Sought: the strain along [100] under uniaxial stress at which SiGeO4 (Cmmm) has a mean nearest-neighbour distance of 1.825 Å, within 0.001 Å. Calculated with PBEsol in SIESTA 5.4.2. The available settings are limited to -1.5, -0.75, 0, +0.75 and +1.5 %.

The first run, at 0 %, gives 1.815 Å. So far the result is too low, and because stretching a crystal usually moves its atoms apart, the search moves to +0.75 %: 1.821 Å. The last two runs, joined by a straight line, put the target at about +1.25 %. The run at +1.5 %, nearest available, gives 1.824 Å. That is close enough to the target, so the search stops here.